### Which share of In replaced by Al gives GaInO3 (P6_3/mmc) the band gap we want?

Using HSE06@PBE in GPAW, I look for the share of In replaced by Al at which the band gap of GaInO3 (P6_3/mmc) equals 3.106 eV, within 0.070 eV. I took crystal structures that had already been relaxed with PBE. You can choose among 0, 25, 50, 75 and 100 %, since these are the settings at which runs can be done.

At 75 %, the first result is 3.720 eV. Since the result is too high and one run shows no direction, I add a run at 50 %. It gives 3.484 eV.

By a straight line through the two most recent points, the target lies at about 10 %. At 0 %, the closest setting I can use, I get 2.826 eV. A straight line through the last two runs reaches the target at about 21 %. The nearest setting available is 25 %, and it gives 3.130 eV. That is within the tolerance, which ends the search.